This brief looks among 9 crystals of space group R-3m for one with a minimum optical phonon frequency of 74.5 cm⁻¹, with a tolerance of 2.0 cm⁻¹. Runs use LDA in SIESTA 5.4.2, one candidate at a time. Below, I list the known mean atomic mass of every candidate.

```json
[
  {"candidate": "YGaN2", "mean atomic mass (u)": 47},
  {"candidate": "Sc2Te2Se", "mean atomic mass (u)": 85},
  {"candidate": "Bi2S3", "mean atomic mass (u)": 103},
  {"candidate": "AlSiTe", "mean atomic mass (u)": 61},
  {"candidate": "Ag3Au2", "mean atomic mass (u)": 144},
  {"candidate": "ZrPbN2", "mean atomic mass (u)": 82},
  {"candidate": "MgPbSe2", "mean atomic mass (u)": 97},
  {"candidate": "In2CN", "mean atomic mass (u)": 64},
  {"candidate": "As2S3", "mean atomic mass (u)": 49}
]
```

Within crystals of space group R-3m, earlier results link a higher mean atomic mass to a lower minimum optical phonon frequency in most cases. I let this steer the search.

First, As2S3: 82.7 cm⁻¹. Too high. I pick In2CN, with a higher mean atomic mass of 64 u, and get 115.3 cm⁻¹. Against the rule of thumb, In2CN moved the value away from the target. The mean atomic mass does not decide everything. As the value exceeded the target, the next candidate was MgPbSe2, whose mean atomic mass was higher at 97 u. The result was 73.8 cm⁻¹. This crystal meets the target, which ends the search after three runs.